At which biaxial strain in the (0001) plane does the minimum optical phonon frequency of MgZnO2 (R-3m) reach 177.53 cm⁻¹, within 0.90 cm⁻¹? This is determined by calculations with rigid-ion Morse in LAMMPS. Only the settings 0, +0.8, +1.6 and +2.4 % are available for calculation.

A first run at 0 % gives 195.87 cm⁻¹. +0.8 % was chosen next, because the first run, made at one end of the range, had given a value that was too high and left settings on only one side. It gave 189.72 cm⁻¹. By a straight line through the two latest results, the target lies at about +2.39 %. The run at +2.4 %, nearest to it, gives 176.99 cm⁻¹. This falls within the tolerance, so no further settings were tried.

The table below lists each run described above, in the sequence in which it was made.

```
strain (%)  min. optical phonon at Γ (cm⁻¹)
0                                    195.87
0.8                                  189.72
2.4                                  176.99
```